# Searching crystals that contain nitrogen for one with the wanted band gap

I went looking among 14 crystals that contain nitrogen for one with a band gap of 2.068 eV (tolerance 0.100 eV), running VASP 6.6.1 with HSE06 on one candidate after another. I should mention that the geometries were relaxed beforehand with LDA. Here are the candidates with their mean atomic mass, which I had beforehand:

<table>
<tr><th>candidate</th><th>mean atomic mass (u)</th></tr>
<tr><td>Sc2InN3 (P-3m1)</td><td>41.13</td></tr>
<tr><td>ScAlN2 (P-6m2)</td><td>24.99</td></tr>
<tr><td>Ga5InSbN5 (P3m1)</td><td>54.60</td></tr>
<tr><td>In4PN3 (P-43m)</td><td>66.53</td></tr>
<tr><td>ZnSiN2 (Pna2_1)</td><td>30.37</td></tr>
<tr><td>Ga5InN6 (P3m1)</td><td>45.62</td></tr>
<tr><td>Al2GaInN4 (P3m1)</td><td>36.82</td></tr>
<tr><td>Ge3Sn3N8 (Pm)</td><td>49.01</td></tr>
<tr><td>ScInN2 (P4/mmm)</td><td>46.95</td></tr>
<tr><td>GaIn3N4 (Cm)</td><td>58.78</td></tr>
<tr><td>Sc5GaN6 (P-62m)</td><td>31.55</td></tr>
<tr><td>Sc2AlN3 (Cmcm)</td><td>26.49</td></tr>
<tr><td>ScGaN2 (P3m1)</td><td>35.67</td></tr>
<tr><td>InAlN2 (R-3m)</td><td>42.45</td></tr>
</table>

The choice was guided by earlier results on crystals that contain nitrogen: those with a higher mean atomic mass mostly have a smaller band gap.

For ScGaN2, my first calculation, I got 3.624 eV. That was too high. I tried ScInN2 next, with a mean atomic mass of 46.95 u, which is higher, and found 1.801 eV. A straight line through the last two results puts the target at a mean atomic mass of about 45.30 u. Of the crystals left, Ga5InN6 comes nearest (45.62 u), and it gave 2.136 eV. So this one fits, and I did not need to look further.